Rb2NiTe2 (Immm): which shear strain between [100] and [010] gave the mean nearest-neighbour distance we were after

The question was at which shear strain between [100] and [010] the mean nearest-neighbour distance of Rb2NiTe2 (Immm) would reach 2.9682 Å, within 0.0007 Å, and we answered it with r2SCAN+rVV10 calculations in the unnamed plane-wave code. Only the settings 0, +1.5, +3 and +4.5 % are admissible for the calculations.

To begin with we ran at +4.5 %, and the result was 2.9633 Å. That first run, at the outermost setting, gave a value that was too low. Nothing lay past it, so we went the other way to +1.5 %, and the result was 2.9726 Å. From the last two runs, a linear estimate gave about +2.9 %. We could not run exactly there, so we took +3 % and got 2.9682 Å. This was close enough to 2.9682 Å, so no further runs were needed.